The task is to find, among 13 crystals that contain hafnium, a crystal with a formation energy of -1.85 eV/atom. The tolerance is 0.10 eV/atom. The calculations use SevenNet-0 in SevenNet, one candidate at a time. Before the search, the mean atomic mass is known for all candidates. Here are the values.

```
candidate            mean atomic mass (u)
Hf2TiTaSi4 (Pm)                        87
HfTa2NbMo4 (P4/mmm)                   127
Hf2GeO6 (I4/mmm)                       58
Sr3Hf2NbO9 (P-3m1)                     57
ZrHfTiGeO8 (P2)                        43
ZrHfSiGeO8 (Pmmm)                      42
Hf2TiN3 (I4/mmm)                       74
ZrHf6MoN4 (Imm2)                      110
HfTiSiGe (Pm)                          82
HfTiAsC (P4/mmm)                       78
Hf3SnO8 (Amm2)                         65
Hf5CN4 (R-3m)                          96
HfNbPb2O6 (P4/mmm)                     78
```

Earlier results for crystals that contain hafnium show a pattern. Those with a higher mean atomic mass mostly have a higher formation energy. This guides our choice among them. HfTiSiGe is the first candidate. It gives a formation energy of -0.72 eV/atom. The value lies above the target. So the next candidate should have a lower mean atomic mass. We take Sr3Hf2NbO9, whose mean atomic mass is 57 u. The result is -3.16 eV/atom. A linear estimate suggests a mean atomic mass of about 70 u. No remaining candidate is closer to this than Hf2TiN3, at 74 u. The calculation gives -1.81 eV/atom. This crystal meets the target within the tolerance. No further candidates are needed.